At which pressure does Si3N4 (I-43d) reach a mean nearest-neighbour distance of 1.744 Å, within 0.001 Å? PBEsol calculations in Quantum ESPRESSO answer this. Runs are possible only at 0, 2, 4, 6 and 8 GPa.

Start at 4 GPa, which gives 1.740 Å. The value is too low. Since pressure usually brings the atoms closer together, the next setting is 2 GPa, which gives 1.744 Å. The target of 1.744 Å is met within the tolerance, and the search stops here.